Here we search for the biaxial strain in the (010) plane that gives Si2Ge3SnN8 (Pm) a minimum direct gap of 1.971 eV, with a tolerance of 0.020 eV, by running PBE calculations in VASP. Runs are available at -0.5, 0, +0.5 and +1 % and at no other settings.

We start at -0.5 % and get 2.057 eV. The value from the first run, made at the end of the range, is too high. The remaining settings all lie on one side, so 0 % comes next. It yields 1.958 eV. This result is close enough to the target, so the search stops after two runs.